# Finding the biaxial strain in its plane that gives Sb2Te2S (single layer) the film height we want

We now use VASP 6.6.1 and PBEsol to find out at what biaxial strain in its plane the film height of Sb2Te2S (single layer) comes to 6.918 Å, allowing a tolerance of 0.009 Å. You cannot pick any setting you like, though. A run can be carried out at 0, +0.75, +1.5 and +2.25 % only.

Our first calculation is at 0 %. The result is 7.097 Å. Our first run sat at one end of the range of settings, and the value it gave was too high. The only way forward is towards the other end, so we try +1.5 % next and obtain 6.982 Å. A straight line through the last two runs reaches the target at about +2.33 %. The nearest setting available is +2.25 %, which gives 6.923 Å. That is close enough to the target of 6.918 Å, and we can stop.

The runs discussed above are collected in the table below, in the order in which they were carried out.

```json
[
  {"strain (%)": 0, "height (Å)": 7.097},
  {"strain (%)": 1.5, "height (Å)": 6.982},
  {"strain (%)": 2.25, "height (Å)": 6.923}
]
```